I tried to determine the biaxial strain in the (0001) plane at which YAlN2 (P3m1) reaches a Poisson's ratio of 0.3521, allowing a deviation of 0.0020. All runs were done with PBEsol in Quantum ESPRESSO. Runs were possible only at -3, -1.5, 0, +1.5 and +3 %, so I had to choose from these values.

My first run, at 0 %, gave 0.3610. The value was above the target, but with only one run I did not know in which direction to change the setting. I therefore tried -1.5 % next and got 0.3769. A linear estimate from the last two runs put the target at about +0.8 %. I could not use that value exactly, so I ran +1.5 % instead and obtained 0.3521. Since this lies within the tolerance, I took it as the final result and stopped.